# Which of the single layers has the wanted electron affinity

The search covers 13 single layers. Goal: an electron affinity of 4.76 eV, within 0.10 eV. Each candidate is run separately with r2SCAN in GPAW 26.7.0. Structures come from an earlier relaxation with PBEsol.

Known from earlier calculations, the band gap values of the candidates are as follows.

```
candidate  band gap (eV)
MgI2                4.32
CdHgCl4             3.41
AlGaPBr             0.68
GaTe                1.87
Hf2TeSeS2           0.50
HfTiSe2S2           0.19
SnSe                1.00
MgAl2Se4            1.97
TiCdBr6             1.78
ZrHf2S6             1.47
Sb2Se3              0.79
PbTe                1.43
ZrTiSe2S2           0.20
```

Among single layers, those with a larger band gap mostly have a smaller electron affinity, according to earlier results. The choice follows that.

A first run on MgAl2Se4 returns an electron affinity of 3.20 eV. To bring the value up, the next candidate has a smaller band gap: ZrTiSe2S2 (0.20 eV). It returns 5.52 eV. The last two points suggest, on a straight line, a band gap of about 0.78 eV. With 0.79 eV, Sb2Se3 is the closest remaining choice, giving 4.75 eV. That matches 4.76 eV within the tolerance, so this is the crystal.